Finding the strain along [1-100] under uniaxial stress that gives Al5Ga2As5P2 (R3m) a chosen density

Using PBE in VASP 6.6.1, we search for the strain along [1-100] under uniaxial stress at which the density of Al5Ga2As5P2 (R3m) equals 3.731 g/cm³, give or take 0.004 g/cm³. Since calculations could be done at -4.5, -3, -1.5 and 0 % only, the question must be answered among these values.

At 0 %, the starting point, the result is 3.700 g/cm³. At present the result is too low. We know that stretching a crystal usually lowers its density, and this points towards -1.5 %. That setting gives 3.729 g/cm³. This lies within the tolerance, so 3.731 g/cm³ counts as reached after two runs in total.